## Candidates for a target band gap among crystals of four elements

Among 11 crystals of four elements, one with a band gap of 3.980 eV, within 0.100 eV, is sought. Calculations use HSE06@PBE in GPAW, one candidate per run. Structural relaxation was done separately, with PBEsol, prior to these calculations.

The table below gives the mean atomic mass of every candidate, which is known beforehand.

| candidate | structure | mean atomic mass (u) |
|---|---|---|
| Ca3BiPO8 | R3m | 37.6 |
| NaIBr2O2 | Cmcm | 56.9 |
| YAlAsP | R3m | 55.4 |
| Ca2LaNbO6 | Fm-3m | 40.8 |
| Li2MoGeO6 | R-3 | 27.8 |
| ZnGeSn2O6 | R3 | 47.1 |
| LiAg3H4F8 | R-3m | 30.4 |
| TaNbAl2S8 | C2 | 48.7 |
| Li2HfPbSe4 | Pmm2 | 89.4 |
| AlHgBiTe4 | I-4 | 135.3 |
| Zn4Te2SeS | Pm | 78.5 |

Among crystals of four elements, mean atomic mass and band gap mostly move in opposite directions in earlier results: a higher mean atomic mass goes with a smaller band gap. The search uses this. Candidate 1: ZnGeSn2O6. Result: 2.922 eV. The result is below the target, so the next candidate has a lower mean atomic mass: Li2MoGeO6, at 27.8 u. It gives 4.025 eV. This is the crystal sought, and the search ends.